Which of 11 crystals of space group R3m has a static permittivity of 13.62, within 2.00? To answer this, the candidates are calculated one at a time with r2SCAN in the unnamed plane-wave code. The table below lists the band gap of each candidate. These values come from earlier calculations.

```
candidate   band gap (eV)
YSc2AlN4            0.592
LiHO                5.593
RbBrO3              4.393
Zn4CdSe2S3          1.838
Be3CdSeS3           1.374
AlSbO3              3.618
CsKNb2O6            3.232
YSc2InN4            1.127
YSc2GaN4            0.894
MgCdSe2             1.863
VGa3O7              3.718
```

Among crystals of space group R3m, the band gap and the static permittivity mostly move in opposite directions. So a larger band gap points to a lower static permittivity. This guides the next choice.

The first candidate is CsKNb2O6. Its static permittivity comes out as 16.47.

This lies above the target. A crystal with a larger band gap is tried next: AlSbO3, at 3.618 eV. The result is 15.82.

A linear estimate from the last two results places the target near a band gap of 4.924 eV. The closest remaining candidate is RbBrO3 (4.393 eV). It gives 5.90.

On a straight line through the last two points, the target lies at a band gap of about 3.790 eV. VGa3O7, with 3.718 eV, is nearest among those left. Its result is 9.93.

No crystal met the target. The search rule and the computed values together suggest a band gap of 3.618 eV to 3.718 eV. Every untried candidate lies outside this range. In total, four runs were made. The closest result was 15.82, obtained for AlSbO3.